The goal is to find, among 13 crystals that contain indium, a crystal whose band gap is 0.971 eV to within 0.100 eV. The band gap was computed with PBEsol in Quantum ESPRESSO, candidate by candidate. Here are the candidates with their known mean atomic mass:

\begin{tabular}{lr}
\hline
candidate & mean atomic mass (u) \\
\hline
Al4InSb4N (R3m) & 72.4 \\
In2CuAg (P-6m2) & 100.3 \\
Al6GaInN8 (Pm) & 28.7 \\
GaInC3N6 (R3c) & 27.7 \\
Al3GaIn2As3P3 (Cm) & 58.2 \\
AlIn4Sb3As2 (Cm) & 100.1 \\
V2CrInO8 (C2/m) & 33.1 \\
ScInSi2O7 (C2/m) & 29.8 \\
NaZr2InO6 (P4/mmm) & 41.6 \\
Ga3In2B3N8 (Pm) & 36.5 \\
LiInMoO4 (Cm) & 40.2 \\
Al3InSbP3 (Pmm2) & 51.3 \\
Nb15In (Pm-3m) & 94.3 \\
\hline
\end{tabular}

For crystals that contain indium, earlier results suggest that those with a higher mean atomic mass mostly have a smaller band gap. That helps narrow down which candidate to try.

The first candidate is Al4InSb4N, and its band gap comes out at 0.000 eV.

The value falls short, so the search moves to a lower mean atomic mass. Al3InSbP3, with 51.3 u, comes out at 0.835 eV.

Drawing a straight line through the previous two points, the target should be near a mean atomic mass of 47.9 u. The nearest remaining candidate is NaZr2InO6, at 41.6 u, which gives 0.000 eV.

NaZr2InO6 went in the opposite direction to what the mean atomic mass suggested, so the mean atomic mass is only a rough guide. Since the result is below the target, I picked a crystal with a lower mean atomic mass, GaInC3N6 with 27.7 u, and got 2.013 eV.

From the last two results, a linear estimate gives a mean atomic mass of about 34.9 u. Of the remaining crystals, Ga3In2B3N8 is nearest with 36.5 u. Its result is 0.384 eV.

Going by a straight line through the last two results, the target sits at roughly 33.3 u in mean atomic mass. Next is V2CrInO8 (33.1 u), the closest match left, at 0.997 eV.

It's within the tolerance, so this is the one. Total: six runs.